### The electron affinity of films that contain tellurium: looking for a match

We search 11 films that contain tellurium for an electron affinity of 3.506 eV, allowing 0.050 eV either way. One candidate at a time, the electron affinity is calculated with HSE06 in VASP. The atomic positions and cell shapes were relaxed in advance, using PBEsol. Earlier calculations give us a starting point: the band gap of each candidate, shown in the table below.

```
candidate,crystal structure,film,band gap (eV)
CdHgTeS(11-20),R3m,6.6 Å,1.8
BaAl2Te4(100),I422,12.7 Å,2.6
Ge4SnTe2S3(11-20),R3m,4.0 Å,1.6
ZnCd2Te3(11-20),P3m1,6.7 Å,2.3
Y2TeO2(100),I4/mmm,7.8 Å,1.4
Ru2Te3S(010),–,"13 Å, S at the surface",0.7
SnPbTe2(11-20),R-3m,4.5 Å,1.3
Ag6TeO6(11-20),R-3,5.1 Å,1.0
InCuTe2(110),I-42d,6.5 Å,0.9
Zn2TeS(11-20),P3m1,6.1 Å,3.0
BeTe(110),zinc blende,6.0 Å,1.8
```

Earlier results show that, for films that contain tellurium, the electron affinity is mostly smaller where the band gap is larger. This is the rule we use to pick candidates.

First up is Y2TeO2(100). Its electron affinity is 1.929 eV. Too low. The next candidate should have a smaller band gap, so we pick Ru2Te3S(010), with 0.7 eV, and get 4.638 eV. Drawing a straight line through the last two results, we expect the target near a band gap of 1.0 eV. The closest remaining candidate is Ag6TeO6(11-20), at 1.0 eV, which gives 4.459 eV. The result is above the target. We therefore move to a larger band gap and try SnPbTe2(11-20) (1.3 eV), which gives 3.475 eV. After four runs, we have our answer: SnPbTe2(11-20), with 3.475 eV.